The aim is to find the biaxial strain in the (111) plane at which the phonon-limited resistivity at 300 K of Rb (bcc) reaches 15.64 μΩ cm, within 0.10 μΩ cm. Calculations with PBEsol in the unnamed code are used to answer this. Calculations are available only at the settings 0, +0.8, +1.6 and +2.4 %.

The search begins at 0 %, where the result is 13.98 μΩ cm. The result of the first run, made at an end of the range, is too low. Only settings on one side are left, and +1.6 % comes next, giving 15.60 μΩ cm. This meets the target of 15.64 μΩ cm within the tolerance, and the search concludes after two runs.